Calculations with PBE in VASP search 14 crystals that contain selenium for a band gap of 1.60 eV, within 0.05 eV. One candidate is calculated at a time. For each candidate, the formation energy was calculated earlier. These values appear below.

| candidate | formation energy (eV/atom) |
|---|---|
| Sc2GeSe2S2 (Imm2) | −1.254 |
| Mg3Sn3Se2S4 (P2/m) | −0.776 |
| Cd3SeS2 (Cm) | −0.625 |
| La2MoSbSe2 (P-4m2) | −0.925 |
| Y4TeSeO4 (Cmmm) | −3.027 |
| TlBiSeS (P4/mmm) | −0.234 |
| SnPb4Se5 (R-3m) | −0.542 |
| VSe (NiAs type) | −0.503 |
| BaCdSeO (Pm) | −1.505 |
| MgZn4Cd3Se3S5 (Cm) | −0.760 |
| Pb4SeS3 (C2/m) | −0.547 |
| GeSn4Te4Se (R3m) | −0.267 |
| Cd2SnTeSe2 (P3m1) | −0.400 |
| Fe5CoSe6 (P-3m1) | −0.089 |

Earlier results for crystals that contain selenium suggest a rule. A higher formation energy mostly comes with a smaller band gap. Candidates were chosen with this in mind. First, La2MoSbSe2 is tried. It gives a band gap of 0.00 eV. This falls short of the target. Y4TeSeO4 is chosen next, since its formation energy of −3.027 eV/atom is lower. The result is 1.60 eV. This crystal is the one sought. The search needed two runs in total.